ZnTe (wurtzite): the biaxial strain in the (11-20) plane that gives a chosen in-plane stress

Search over biaxial strain in the (11-20) plane for ZnTe (wurtzite). Target in-plane stress: -3.106 GPa within 0.300 GPa. Each run is an r2SCAN calculation in VASP. The available settings are -3, -1.5, +1.5 and +3 %. No others can be run.

The first run is at -1.5 %. It gives -1.482 GPa.

More stretching needs more tensile stress. The value so far is too high. So -3 % is tried next. It gives -2.901 GPa. The value is within the tolerance. The target was -3.106 GPa. Runs made: two runs.